## Locating a target Young's modulus among elemental crystals

Which of 10 elemental crystals has a Young's modulus of 33.70 GPa, within 4.00 GPa? We answer this by calculating candidates one by one with CHGNet 0.3.0 in the chgnet package.

The following table gives the mean nearest-neighbour distance of the candidates, as found in earlier calculations.

| candidate | structure | mean nearest-neighbour distance (Å) |
|---|---|---|
| Pt | hcp | 2.81 |
| Nb | bcc | 2.88 |
| Fe | bcc | 2.47 |
| Ta | bcc | 2.88 |
| V | bcc | 2.59 |
| Sc | fcc | 3.27 |
| Al | P6_3/mmc | 2.84 |
| Ti | fcc | 2.91 |
| Ag | fcc | 2.94 |
| Mo | bcc | 2.74 |

In earlier results for elemental crystals, the mean nearest-neighbour distance and the Young's modulus mostly move in opposite directions, those with a larger mean nearest-neighbour distance having a lower Young's modulus. We follow this trend in choosing.

A first calculation for V yields a Young's modulus of 128.55 GPa. This is too high, so we turn to a crystal with a larger mean nearest-neighbour distance: Ag, with 2.94 Å. It gives 46.96 GPa. The result is too high. Following the rule of thumb, we pick Sc, which has a larger mean nearest-neighbour distance of 3.27 Å, and obtain 31.18 GPa. That settles the search: this crystal is the one that was looked for.